## Finding the share of Zn replaced by Mg that gives ZnO (zinc blende) a chosen band gap

Calculations with G0W0@PBE in VASP are used to find the share of Zn replaced by Mg at which the band gap of ZnO (zinc blende) comes to 1.43 eV, within 0.20 eV. The calculations start from structures that had been relaxed beforehand with PBE. The choice is limited to 0, 25, 50, 75 and 100 %, since these are the only settings at which runs can be made.

The first run, at 50 %, gives 3.28 eV.

This is too high. With only one run, the direction is not yet known, so a second run is made at 75 %. It gives 4.38 eV.

Drawing a straight line through the two latest points puts the target at roughly 8 %. At 0 %, the nearest available setting, the result is 1.30 eV.

This meets the target of 1.43 eV within the tolerance, and no further runs are needed.